## Data on LuYAl2O6 (P4/mmm): lattice parameter c versus pressure

The search described below seeks the pressure at which LuYAl2O6 (P4/mmm) has a lattice parameter c of 7.253 Å, within 0.010 Å, with every run done with MACE-MPA-0 in MACE 0.3.16. Runs are available at 0, 4, 8 and 16 GPa and at no other settings, which means the setting in question can only be one of these.

The initial run is made at 0 GPa and gives 7.372 Å.

It is known that pressure usually shortens the lattice parameters. With the current value too high, this pointed the search toward 8 GPa, and the run there gave 7.281 Å.

The result moved toward the target without reaching it, so the search goes on to 16 GPa, where the value is 7.207 Å.

Here the search stops short of success: the target 7.253 Å lies between the results for 8 GPa and 16 GPa, with no setting in between, and neither result is within the tolerance. The closer one is 8 GPa, at 7.281 Å, and linear interpolation suggests about 11.0 GPa.